Calculations with rigid-ion Morse in LAMMPS are used to find the biaxial strain in the (10-10) plane at which the density of Mg3ZnO4 (R-3m) equals 4.58 g/cm³ to within 0.01 g/cm³. Only the settings -2.25, -1.5, -0.75 and 0 % were available for the runs.

First, -1.5 % is tried, giving 4.55 g/cm³. It is known that stretching a crystal usually lowers its density. With the present value too low, the next run therefore uses -2.25 %, which yields 4.60 g/cm³. Neither of the adjacent settings -2.25 % and -1.5 % meets the tolerance, although the target of 4.58 g/cm³ lies between their results. The closest result belongs to -2.25 %, with 4.60 g/cm³. A linear estimate between the two puts the crossing at roughly -1.95 %.